This section determines the biaxial strain in the (11-20) plane that brings the mean nearest-neighbour distance of Ir (hcp) to 2.697 Å within 0.003 Å. The calculations use PET-OMat-S in UPET. We can run the calculation only at 0, +1.2, +2.4 and +3.6 %.

We begin at 0 % and obtain 2.732 Å. An extreme setting starts the search, and its result exceeds the target. This leaves candidates on one side only. Among them, +2.4 % comes next and gives 2.707 Å. A linear estimate from the last two runs places the target near +3.4 %. We run at +3.6 %, the closest available setting, and obtain 2.690 Å. The target 2.697 Å falls between the results for +2.4 % and +3.6 %, which neighbour each other among the settings. Since neither result lies within the tolerance, the search ends with +3.6 % as the closest setting, at 2.690 Å. A straight line between the two results reaches the target near +3.1 %.